# Determination of the biaxial strain in the (001) plane required for a target band gap in Mg3ZnO4 (C2/m)

For Mg3ZnO4 (C2/m), the biaxial strain in the (001) plane required to bring the band gap to 4.29 eV, within 0.02 eV, was established by a series of r2SCAN calculations with VASP 6.6.1. The atomic positions and cell parameters had been optimized with PBEsol before these calculations were performed. Only the settings -3.6, -2.4, -1.2 and 0 % could be sampled in the calculations.

A value of 4.02 eV resulted from the initial run at 0 %. The first run was performed at an end of the range of settings and fell short of the target. The remaining candidates therefore lay on one side only, and the calculation was repeated with -2.4 %, giving 4.29 eV. This is within the tolerance, and the search was therefore ended.